Target volume per atom within crystals of 5 elements

Which of these 13 crystals of 5 elements has a volume per atom of 12.69 Å³, give or take 0.70 Å³? We work through them one by one with PBEsol+D3(BJ) runs in SIESTA.

The candidates with their known mean atomic mass:

\begin{tabular}{lrr}
\hline
candidate & structure & mean atomic mass (u) \\
\hline
CsCdCO3F & P-6m2 & 46.3 \\
Zn2Cu4GeSnSe8 & C2 & 75.5 \\
KCdCO3F & P-6m2 & 32.9 \\
Bi4AsTeSe3Br & Cm & 135.5 \\
RbCdCO3F & P-6m2 & 39.6 \\
GaIn5Sb3AsP2 & Pm & 95.5 \\
AlGaIn4As5P & Cm & 80.1 \\
AlIn4BAs5P & Cm & 75.2 \\
Bi4Sb4Te10SeS & P1 & 135.5 \\
NaCdCO3F & P-6m2 & 30.6 \\
GaInH6N2F6 & Cm & 20.8 \\
SiGe2PbN4O2 & P1 & 46.9 \\
Bi4AsTe2Se2Br & Cm & 140.4 \\
\hline
\end{tabular}

For crystals of 5 elements, past results show mean atomic mass and volume per atom mostly rising together: a higher mean atomic mass, a larger volume per atom. That steers the search.

Bi4AsTeSe3Br goes first and gives 28.54 Å³.

Since the value exceeds the target, the next candidate is SiGe2PbN4O2, whose mean atomic mass is lower at 46.9 u. Its result is 13.94 Å³.

Going by a linear estimate, the target sits at a mean atomic mass of about 39.3 u. We ran RbCdCO3F (39.6 u), the closest left, and got 14.22 Å³.

Not what the rule of thumb predicted: RbCdCO3F is further off. Mean atomic mass isn't everything here. On to the next. Since the value exceeds the target, the next candidate is NaCdCO3F, whose mean atomic mass is lower at 30.6 u. Its result is 12.86 Å³.

That settles it: this is the crystal we were looking for.